In this exercise, we search 13 crystals of three elements for one with a Debye temperature of 321.0 K, to within 10.0 K. Each candidate is calculated separately with MACE-MPA-0 in MACE. We start from the mean nearest-neighbour distance of each candidate, which earlier calculations provide. The values are collected below.

| candidate | structure | mean nearest-neighbour distance (Å) |
|---|---|---|
| MnZn3O4 | Pm-3m | 2.196 |
| FeCoPt6 | I4/mmm | 2.757 |
| In5AsP4 | I-4m2 | 2.598 |
| Al6PN5 | Cm | 1.947 |
| TiIrO4 | Cmmm | 1.998 |
| NbAlO4 | I4_1/a | 1.837 |
| HfSi5N8 | Pm | 1.755 |
| ZrHfB2 | P4/mmm | 2.441 |
| Na7LiSe4 | P-43m | 2.904 |
| Pd6SiGe2 | P-62m | 2.520 |
| Al5NiCu4 | Cm | 2.448 |
| Hf3CN2 | I4/mmm | 2.251 |
| AlAg6As | Pmm2 | 2.875 |

To choose the next candidate, we use a trend seen in earlier results for crystals of three elements: those with a larger mean nearest-neighbour distance mostly have a lower Debye temperature.

Our first run is for Al6PN5, which gives 763.0 K.

That is too high, so the next candidate should have a larger mean nearest-neighbour distance: Na7LiSe4, with 2.904 Å. It gives 275.4 K.

Fitting a straight line through the last two results, the target lies near a mean nearest-neighbour distance of 2.815 Å. So we try FeCoPt6, with a mean nearest-neighbour distance of 2.757 Å, and obtain 314.2 K.

The result is within the tolerance, and this crystal is the one the search was after.